This part concerns CsPbBr3 (cubic perovskite). Using PBEsol calculations in the unnamed plane-wave code, I search for the pressure at which its density is 6.12 g/cm³, give or take 0.20 g/cm³. I have set up calculations at -2, -1, 0, 3, 7, 15, 30 and 50 GPa only. Settings between these values are not possible.

I started at 0 GPa, which gives 4.76 g/cm³. The value so far was too low. Since pressure raises the density, I moved to 7 GPa, on the side this points to, and obtained 5.82 g/cm³. The result is still short of the target, so I went further, to 15 GPa. The result there is 6.58 g/cm³. I found no setting that works. The target of 6.12 g/cm³ falls between the results for 7 GPa and 15 GPa, and there is no available setting between these two. Both results miss the tolerance. The closest is 7 GPa, at 5.82 g/cm³. Interpolating linearly, I estimate that the target would be reached at about 10.2 GPa.